### Formation energy of crystals that contain manganese: search for a target value

Which of 9 crystals that contain manganese has a formation energy of −0.458 eV/atom, within 0.040 eV/atom? The formation energy is calculated with rVV10 in the unnamed plane-wave code, one candidate at a time.

The candidates and their known mean atomic masses are:

```
candidate           mean atomic mass (u)
MnPbCl6 (Pmma)                     59.35
MnZnBr2Cl2 (C2/m)                  58.50
Mn2Pb2Te5 (P-3m1)                 129.14
MnBrN (P-6m2)                      49.62
Mn2PI (P3m1)                       66.94
MnPS4 (C2/m)                       35.69
Mn2Ge2TeSe2S (Pm)                  71.59
Ti2MnSe2S4 (P3m1)                  48.54
TaMnTe2Se2 (P-6m2)                108.17
```

Among crystals that contain manganese, a higher mean atomic mass has mostly gone with a higher formation energy in earlier results. The search uses this to pick the next candidate.

1. A first calculation for Mn2Ge2TeSe2S yields −0.186 eV/atom.
2. With the value too high, the next candidate is MnBrN, with a lower mean atomic mass (49.62 u). It yields −0.183 eV/atom.
3. MnBrN goes against the rule of thumb and moves away from the target. Other factors than the mean atomic mass play a part, and the search goes on. With the value too high, the next candidate is MnPS4, with a lower mean atomic mass (35.69 u). It yields −0.462 eV/atom.

The crystal matches the target of −0.458 eV/atom. The search ends after three runs.